Which of 9 single layers has an in-plane Young's modulus of 14 N/m, within 3 N/m? We calculate the in-plane Young's modulus for one candidate at a time, with PET-OMat-S in UPET 0.3.1. For each candidate, the mean nearest-neighbour distance from earlier calculations is listed below.

| candidate | mean nearest-neighbour distance (Å) |
|---|---|
| TiCl2 | 2.49 |
| HfSn3Se2S6 | 2.61 |
| SnPbAs2 | 2.69 |
| AlN | 1.80 |
| BiSbTe3 | 3.08 |
| WSe2 | 2.55 |
| PbI2 | 3.28 |
| ZrO2 | 2.13 |
| Zr2BrN2Cl | 2.38 |

Among single layers, a larger mean nearest-neighbour distance has mostly gone with a lower in-plane Young's modulus in earlier results, and the choice follows this.

Zr2BrN2Cl comes first and gives 121 N/m. The result is above the target, so the next candidate has a larger mean nearest-neighbour distance. BiSbTe3, at 3.08 Å, gives 45 N/m. This is too high, so next is a crystal with a larger mean nearest-neighbour distance: PbI2, with 3.28 Å. It gives 13 N/m. The target of 14 N/m is met, and the search ends with this crystal.